Finding the biaxial strain in the (110) plane that gives HoAs (rock salt) a target in-plane stress

At which biaxial strain in the (110) plane does the in-plane stress of HoAs (rock salt) come to -5.2 GPa, within 0.5 GPa? Calculations with PET-OMat-S in UPET 0.3.1 answer the question. For this question, the data set offers runs at -3, -1.5, +1.5 and +3 % and nowhere else.

We start at -1.5 % and obtain -2.5 GPa. The current value is too high, and more stretching needs more tensile stress. The search therefore continues with -3 %, where it finds -5.3 GPa. That matches the target of -5.2 GPa within the tolerance, and the search ends after two runs.